### Finding the strain along [1-100] under uniaxial stress that gives MgZn4SeS4 (R3m) the wanted volume per atom

We're searching for the strain along [1-100] under uniaxial stress that gives MgZn4SeS4 (R3m) a volume per atom of 20.94 Å³, plus or minus 0.01 Å³, by running PET-MAD-S 1.6 in UPET 0.3.1 at several settings. We can only run the calculation at a fixed set of settings, namely -0.75, 0, +0.75 and +1.5 %.

Starting at 0 %, the result is 20.81 Å³. The value so far is too low. We know that stretching a crystal usually gives it more volume, so the next setting should lie on the side that corrects this. That points to +1.5 %, which gives 20.93 Å³. This is close enough to the target of 20.94 Å³, and we can stop.